Worked example: a target minimum direct gap among crystals that contain lead

Which of these 13 crystals that contain lead reaches a minimum direct gap of 2.54 eV, within 0.09 eV? Candidates are calculated singly with WC in SIESTA.

From earlier calculations, the candidates have the following values of formation energy.

| candidate | formation energy (eV/atom) |
|---|---|
| Cd3PbTe4 (P-43m) | -0.1826 |
| Ba2TiPbO6 (P4/mmm) | -2.5643 |
| CdPbS2 (P3m1) | -0.5107 |
| Ba3Ti2PbO9 (Cmmm) | -2.9048 |
| ZnPbSeS (R3m) | -0.4878 |
| Ba2ZrPbO6 (P4/mmm) | -2.6686 |
| BaTi2PbO6 (P4/mmm) | -3.0099 |
| MgPb2Br6 (P-3m1) | -1.2302 |
| ScTaPb2O6 (Fm-3m) | -2.5990 |
| Pb3TeSe2 (Immm) | -0.5351 |
| BaHf2PbO6 (P4/mmm) | -3.2153 |
| Pb3TeSeS (P3m1) | -0.5382 |
| SrHfTiPbO6 (F-43m) | -3.0106 |

Earlier results for crystals that contain lead show formation energy and minimum direct gap mostly moving in opposite directions: a higher formation energy, a smaller minimum direct gap. The next candidate is chosen accordingly. We start with Pb3TeSeS: 0.49 eV. Too low, so the next pick has a lower formation energy: BaHf2PbO6, -3.2153 eV/atom, giving 3.51 eV. The last two results, on a straight line, meet the target at a formation energy of about -2.3554 eV/atom. Nearest among those left: Ba2TiPbO6, -2.5643 eV/atom, giving 0.87 eV. A linear estimate places the target at about -2.9761 eV/atom in formation energy. Of the remaining crystals, BaTi2PbO6 (-3.0099 eV/atom) is nearest. Result: 1.93 eV. Since the value is too low, SrHfTiPbO6 follows, its formation energy being lower at -3.0106 eV/atom. It yields 2.53 eV. Its value matches 2.54 eV within the tolerance, so this is the crystal looked for.